Here is how I searched 12 crystals that contain sulfur for a band gap of 0.57 eV, within 0.08 eV. The runs used LDA in CP2K, one candidate at a time. Before these runs, the structures were relaxed with a different method, HSE06.

Each candidate's mean atomic mass was already available:

| candidate | structure | mean atomic mass (u) |
|---|---|---|
| Cu2HgGeS4 | I-42m | 66.07 |
| Zn2Cd3Te3S2 | R3m | 91.49 |
| AlAgHg2S4 | I-42m | 83.03 |
| AgGaS2 | P3m1 | 60.43 |
| Bi2SO2 | Pnnm | 96.40 |
| Cu4Se3C4SN4 | R3m | 39.20 |
| Cd3Hg2SeS4 | I-4m2 | 94.56 |
| Cu4SeC4S3N4 | R3m | 33.34 |
| AlAgS2 | P3m1 | 49.74 |
| Mg2CdSeS2 | Cmc2_1 | 50.69 |
| Cu2SeC2SN2 | Pm | 36.27 |
| CdAg2GeSe2S2 | Fmm2 | 77.86 |

The choice follows a trend seen for crystals that contain sulfur: where the mean atomic mass is higher, the band gap is mostly smaller.

I started with Cd3Hg2SeS4, which gave 0.00 eV. That falls short. A crystal with a lower mean atomic mass should help, so I ran CdAg2GeSe2S2, whose mean atomic mass is 77.86 u. It gave 0.00 eV. Too low. Next was AgGaS2, with a lower mean atomic mass of 60.43 u. The result was 0.60 eV. That matches 0.57 eV within the tolerance. This is the one. It took three runs.